# The minimum direct gap of crystals that contain antimony and the choice of a candidate

Which of 8 crystals that contain antimony has a minimum direct gap of 1.78 eV, within 0.03 eV? The minimum direct gap is calculated with PBEsol+U in SIESTA 5.4.2 for one candidate at a time. The crystal structures had been relaxed beforehand with r2SCAN.

Below, each candidate is listed with its mean atomic mass, which is already known.

\begin{tabular}{lr}
\hline
candidate & mean atomic mass (u) \\
\hline
CuAgSb2Se4 (Pmn2\_1) & 91.35 \\
CaMnSbF (P4/nmm) & 58.94 \\
CuAgSb2S4 (Pmn2\_1) & 67.90 \\
CuAgSb2O4 (Pmn2\_1) & 59.87 \\
TaNbSb2O10 (Pm) & 48.38 \\
BaMnSbF (P4/nmm) & 83.26 \\
MnPbSbF (P4/nmm) & 100.72 \\
SrMnSbF (P4/nmm) & 70.83 \\
\hline
\end{tabular}

Since earlier results for crystals that contain antimony mostly pair a higher mean atomic mass with a smaller minimum direct gap, the candidates are chosen accordingly. For CuAgSb2O4, the first candidate, the calculated minimum direct gap is 0.49 eV. Since the value is too low, TaNbSb2O10 is chosen next for its lower mean atomic mass of 48.38 u. It yields 1.76 eV. The result agrees with 1.78 eV within the tolerance, which identifies this crystal as the one sought.